The aim is to find, by calculation with PBEsol in VASP, the biaxial strain in the (0001) plane for which the volume per atom of Ba2TaBiO6 (R-3) equals 16.03 Å³ within 0.02 Å³. Calculations are available at -1, 0, +1 and +2 % and at no other settings.

We begin at 0 %, where the calculation yields 15.67 Å³. It is known that stretching a crystal usually gives it more volume. Given a value that is too low, the search turns to +1 %, where the result is 15.84 Å³. A straight line through the last two runs reaches the target at about +2.1 %. The nearest available setting is +2 %, which gives 16.02 Å³. This lies within the tolerance of the target, and the search ends after three runs.